Among 12 films with (010) faces that contain silicon, one with a work function of 3.65 eV (tolerance 0.04 eV) is wanted. Candidates are calculated singly with PBEsol in VASP.

The mean nearest-neighbour distance of each candidate is known from earlier calculations:

| candidate | crystal structure | film | mean nearest-neighbour distance (Å) |
|---|---|---|---|
| Pt4Si2GeSn(010) | – | 12 Å, Sn at the surface | 2.4251 |
| ZrPtSi2(010) | Pmc2_1 | 6.9 Å | 2.5064 |
| TiSi2(010) | Fddd | 4.1 Å | 2.4585 |
| TiSi(010) | Pnma | 5.4 Å | 2.4324 |
| PdPtSiGe(010) | Pmc2_1 | 18.3 Å | 2.4446 |
| HfTiSi2(010) | – | 8 Å, Hf at the surface | 2.6231 |
| TiCoSi(010) | Pnma | 3.7 Å | 2.3261 |
| Ni2SiGe(010) | P2_1/m | 3.4 Å | 2.2370 |
| Ti2SiGe(010) | C2/m | 7.3 Å | 2.6129 |
| TiSiGe(010) | Fdd2 | 10.8 Å | 2.5691 |
| W3Si5Ge(010) | Cm | 9.1 Å | 2.5278 |
| Ni2Pd3PtSi3(010) | Amm2 | 21.1 Å | 2.3455 |

Earlier results for films with (010) faces that contain silicon show that those with a larger mean nearest-neighbour distance mostly have a smaller work function. This guides the choice of the next candidate.

The first candidate is Ni2SiGe(010), with a work function of 4.59 eV. Since the value is too high, we choose TiSi2(010), whose mean nearest-neighbour distance is larger at 2.4585 Å. The result is 4.45 eV. Too high. The next candidate, HfTiSi2(010), has a larger mean nearest-neighbour distance of 2.6231 Å and gives 3.63 eV. It is the crystal that was looked for, found after three runs.